Searching crystals of space group Cmmm for a given volume per atom

Question: which of 11 crystals of space group Cmmm has a volume per atom of 11.886 Å³, within 0.400 Å³? We calculate the volume per atom with r2SCAN in the unnamed code, one candidate at a time.

For each candidate we already have the mean atomic mass:

```json
[
  {"candidate": "TiSi", "mean atomic mass (u)": 38.0},
  {"candidate": "TiNbRu2O8", "mean atomic mass (u)": 39.2},
  {"candidate": "HfTi2N", "mean atomic mass (u)": 72.1},
  {"candidate": "LaWO4", "mean atomic mass (u)": 64.5},
  {"candidate": "GaIn3S4", "mean atomic mass (u)": 67.8},
  {"candidate": "Sb4TeSO4", "mean atomic mass (u)": 71.1},
  {"candidate": "ZrSi3O8", "mean atomic mass (u)": 25.3},
  {"candidate": "VIr", "mean atomic mass (u)": 121.6},
  {"candidate": "Zn2CdCo6Si3", "mean atomic mass (u)": 56.8},
  {"candidate": "NbPSe4", "mean atomic mass (u)": 73.3},
  {"candidate": "Al6CoRh5", "mean atomic mass (u)": 61.3}
]
```

Among crystals of space group Cmmm, a higher mean atomic mass has mostly gone with a larger volume per atom in earlier results, so the search uses that.

First candidate: NbPSe4. Its volume per atom comes out at 23.214 Å³.

Too high, so we go to a lower mean atomic mass: TiSi (38.0 u), which gives 14.373 Å³.

The last two results, on a straight line, point to a mean atomic mass of about 28.1 u. ZrSi3O8 is closest with 25.3 u and gives 9.009 Å³.

After three runs, the search ends without a match. The rule behind the search, together with the results, puts the mean atomic mass of the wanted crystal between 25.3 u and 38.0 u, and no candidate we have not yet tried lies in that interval. The nearest result was for TiSi, with 14.373 Å³.